This run series determines the pressure at which the lattice thermal conductivity at 300 K of AlN (wurtzite) reaches 419.88 W/(m K), within 7.00 W/(m K). Each run is a PET-OMAD-S+D3(BJ) calculation in UPET. Runs are possible only at the following settings: 0, 5, 10 and 20 GPa.

The first run is at 5 GPa. It gives 378.16 W/(m K).

The first value falls short of the target. To find the direction, a second run is made at 0 GPa. Its result is 332.95 W/(m K).

Fitting a straight line to the last two runs gives an estimate of 9.6 GPa. The run is made at 10 GPa, the nearest available setting. The result is 416.86 W/(m K).

This value lies within the tolerance. The search is complete after three runs.